# Which of the crystals of two elements has the Debye temperature we want

Which of these 14 crystals of two elements has a Debye temperature of 507.12 K, within 10.00 K? We find out by running PET-MAD-S 1.6 in UPET on one candidate at a time. We know the mean nearest-neighbour distance of every candidate from earlier calculations. The table shows them.

| candidate | mean nearest-neighbour distance (Å) |
|---|---|
| NbAl5 (P-3m1) | 2.81 |
| Al2Te3 (R-3c) | 2.78 |
| Si3Ge (C2/m) | 2.37 |
| AgS (zinc blende) | 2.45 |
| Ga2Mo (P6_3/mmc) | 2.50 |
| Si5Sn (P2_1/m) | 2.39 |
| LaO (rock salt) | 2.57 |
| Al3In (Cu3Au type) | 2.96 |
| GeO2 (P3_121) | 1.74 |
| Pt3Sn (Cu3Au type) | 2.84 |
| LaP (rock salt) | 3.01 |
| GeO2 (P4_2/mnm) | 1.88 |
| AlAg (P-6m2) | 2.79 |
| TiAs (rock salt) | 2.59 |

We lean on a trend from earlier results. In crystals of two elements, the ones with a larger mean nearest-neighbour distance mostly show a lower Debye temperature, and that tells us where to look. We start with LaP, and its Debye temperature comes out at 336.08 K. That is too low, so we pick a crystal with a smaller mean nearest-neighbour distance: TiAs, at 2.59 Å, which gives 445.95 K. If we draw a straight line through the last two points, the target sits near a mean nearest-neighbour distance of 2.36 Å. The closest remaining candidate is Si3Ge, at 2.37 Å, and it gives 490.07 K. The result is below the target, so we go for a smaller mean nearest-neighbour distance. With GeO2 (P4_2/mnm), at 1.88 Å, we get 761.98 K. Look at what the four runs give us. Together with the search rule, they say the crystal we want has a mean nearest-neighbour distance between 1.88 Å and 2.37 Å, with 507.12 K as the aim. No candidate we have not tried yet lands in that range, so the search stops here. The nearest value belongs to Si3Ge, at 490.07 K.